To find a crystal among 10 crystals that contain sulfur whose elastic constant C12 equals 53.8 GPa within 2.0 GPa, we calculated the elastic constant C12 candidate by candidate using rVV10 in the unnamed code.

The following table gives, for each candidate, the volume per atom known from earlier calculations.

\begin{tabular}{lrr}
\hline
candidate & structure & volume per atom (Å³) \\
\hline
CS2 & Pa-3 & 25.58 \\
TaMoS4 & P-6m2 & 19.31 \\
Hf3NbS8 & P-3m1 & 21.94 \\
CdGeS2 & P4/mmm & 20.96 \\
TaWS4 & P-3m1 & 19.33 \\
Sc2Ge2Se3S2 & P-3m1 & 23.05 \\
ReTeS & R3m & 21.81 \\
PtSnSe2S2 & P3m1 & 22.76 \\
Nb3SnS8 & P-3m1 & 21.65 \\
PbSb2Te2S2 & R-3m & 30.00 \\
\hline
\end{tabular}

Earlier results for crystals that contain sulfur show that those with a larger volume per atom mostly have a lower elastic constant C12, and this trend guided the choice among the candidates. The initial calculation, for Hf3NbS8, gives 25.2 GPa. The value falls short of the target, and we therefore selected TaMoS4, whose volume per atom of 19.31 Å³ is smaller. Its calculation gives 60.4 GPa. Going by a linear estimate through the last two results, the target lies at a volume per atom near 19.80 Å³. Among the remaining crystals, TaWS4 is closest with 19.33 Å³, and it gives 61.5 GPa. The value for TaWS4 departs further from the target, against the expected trend, so the volume per atom evidently does not determine the outcome on its own. We nevertheless continued the search. As the value lies above the target, the search continued with CdGeS2, which has a larger volume per atom of 20.96 Å³ and gives 54.8 GPa. Its value matches the target of 53.8 GPa within the tolerance, so this is the crystal that was sought.